Which of 13 crystals of space group R3 has a longitudinal speed of sound of 7.603 km/s, within 0.080 km/s? We calculate the longitudinal speed of sound for one candidate at a time, using SevenNet-l3i5 in SevenNet.

Earlier calculations provide a useful starting point. The table lists the volume per atom of every candidate.

| candidate | volume per atom (Å³) |
|---|---|
| ScGa3O6 | 10.5 |
| CaZnSn2O6 | 12.9 |
| Fe4Co3 | 11.6 |
| AlGa3O6 | 9.7 |
| MgZnGe2O6 | 10.2 |
| MgZnSi2O6 | 9.2 |
| La2ScAlO6 | 13.6 |
| LaLuYScO6 | 16.1 |
| Mg2Zn3CdO6 | 13.0 |
| Sc2AlInO6 | 11.3 |
| LiAlSn2O6 | 10.9 |
| MgZnSn2O6 | 11.8 |
| Hf3Si3N8 | 11.7 |

Earlier results for crystals of space group R3 show that those with a larger volume per atom mostly have a lower longitudinal speed of sound. We use this to guide the choice. We begin with LaLuYScO6. Its longitudinal speed of sound comes out as 5.786 km/s. We are below the target, so the next crystal should have a smaller volume per atom. CaZnSn2O6 fits, with 12.9 Å³, and gives 5.450 km/s. With CaZnSn2O6 we moved away from the target, not toward it. The volume per atom is a guide, not a rule, so the search continues. We are below the target, so the next crystal should have a smaller volume per atom. MgZnSi2O6 fits, with 9.2 Å³, and gives 8.393 km/s. A linear estimate from the last two results points to a volume per atom of about 10.2 Å³. Among the remaining crystals, MgZnGe2O6 is closest at 10.2 Å³, and it yields 6.886 km/s. The last two results define a straight line. It reaches the target at a volume per atom of roughly 9.7 Å³, so we take AlGa3O6, with 9.7 Å³. The result is 7.636 km/s. We are now within the tolerance, so this is the crystal the search was meant to find.